## Share of Hg replaced by Zn as a handle on the mean nearest-neighbour distance of Cd3Hg2Te4Se (I-4m2)

The task is to find the share of Hg replaced by Zn that brings the mean nearest-neighbour distance of Cd3Hg2Te4Se (I-4m2) to 2.716 Å, within 0.004 Å, using SevenNet-0 in SevenNet. The runs available to us cover 0, 25, 50, 75 and 100 %, and nothing in between.

Starting with 75 %, the result is 2.727 Å. Higher than we want. A single run can't show the direction, so we take 50 % next and get 2.739 Å.

Put a straight line through the last two results and it crosses the target around 98 %. The closest setting on offer is 100 %, which gives 2.716 Å. Close enough to 2.716 Å, and the search ends after three runs.